## Tuning InF3 (R-3c) to a set minimum direct gap through the pressure

For InF3 (R-3c), the pressure is changed until the minimum direct gap comes to 5.115 eV, within 0.002 eV. Method: r2SCAN. Program: VASP 6.6.1. Runs are available only at 0, 5, 10 and 15 GPa.

The search starts at 0 GPa. The result is 5.108 eV. The first run used the setting at the end of the range, and its value was too low. Only settings on one side remain. The next run uses 10 GPa and gives 5.178 eV.

Since the target falls between the runs at 0 GPa and 10 GPa, 5 GPa is tried next. It gives 5.114 eV. This is within the tolerance. The search ends. Interpolating between the runs gives about 5.08 GPa for exactly 5.115 eV.